# Matching a required density within crystals that contain carbon

Among 11 crystals that contain carbon, a crystal with a density of 7.1 g/cm³ (tolerance 0.3 g/cm³) is sought. Candidates are calculated one after the other with r2SCAN using VASP.

Known values of the mean atomic mass are given for all candidates in the following table.

| candidate | mean atomic mass (u) |
|---|---|
| Si5GeSnC3 (Cm) | 36.8 |
| Si4GeSnC2 (Pm) | 41.0 |
| YMg2SbC (P4/mmm) | 54.3 |
| Ta3Nb3CN2 (P3) | 95.7 |
| Ta2WMo3C3N3 (P31m) | 76.0 |
| NbVC (P4/nmm) | 52.0 |
| Ti4C3O (R-3m) | 30.4 |
| Ba2Au2CS (P-6m2) | 118.8 |
| Ti5C2N3 (R-3m) | 30.5 |
| Ag4BC3 (P-6m2) | 59.8 |
| W6C5 (C2/m) | 105.7 |

The choice is guided by earlier results for crystals that contain carbon, in which the density is mostly higher where the mean atomic mass is higher. The search is begun with Ta2WMo3C3N3, for which 12.2 g/cm³ is obtained. Too high a value calls for a lower mean atomic mass, and Ti5C2N3, with 30.5 u, is calculated next, yielding 5.2 g/cm³. A straight line through the last two results puts the target at a mean atomic mass of about 42.8 u. Of the candidates left, Si4GeSnC2 comes nearest, at 41.0 u. It gives 4.1 g/cm³. With Si4GeSnC2, the distance to the target increases, so the mean atomic mass cannot be the only relevant quantity. The search is carried on. Since the result is too low, a higher mean atomic mass is required. The candidate Ag4BC3 (59.8 u) gives 7.2 g/cm³. The search is ended here, since this crystal is the one sought. It was found after four runs.